Target: a minimum direct gap of 1.139 eV, within 0.060 eV, among 12 crystals of space group P3m1. Candidates are calculated sequentially with LDA in CP2K. The table below gives the known mean atomic mass of every candidate.

| candidate | mean atomic mass (u) |
|---|---|
| Si4SnC5 | 29 |
| Al4AsP3 | 34 |
| TiSi2C3 | 23 |
| Zr2SeS3 | 60 |
| Al2Ga3InAs6 | 69 |
| AlGa4InP6 | 51 |
| AlGa3P4 | 45 |
| Al4As3P | 45 |
| AlIn2N3 | 50 |
| Y2GeSb2Te7 | 116 |
| ZrSeS | 67 |
| Pb4TeSeS2 | 137 |

The choice of candidate is guided by earlier results for crystals of space group P3m1: in these, the mean atomic mass and minimum direct gap mostly move in opposite directions, so a higher mean atomic mass points to a smaller minimum direct gap.

The calculation for Y2GeSb2Te7, the first candidate, yields a minimum direct gap of 0.547 eV.

The result lies below the target. We therefore move to a lower mean atomic mass and try Al2Ga3InAs6 (69 u), which gives 0.216 eV.

Unexpectedly, Al2Ga3InAs6 moves the result away from the target, indicating that more than the mean atomic mass is at work. Further candidates are therefore calculated. As the value falls short of the target, a crystal with a lower mean atomic mass is chosen next. This is TiSi2C3, at 23 u, and the result is 1.187 eV.

The value is close enough to 1.139 eV, so this is the crystal required.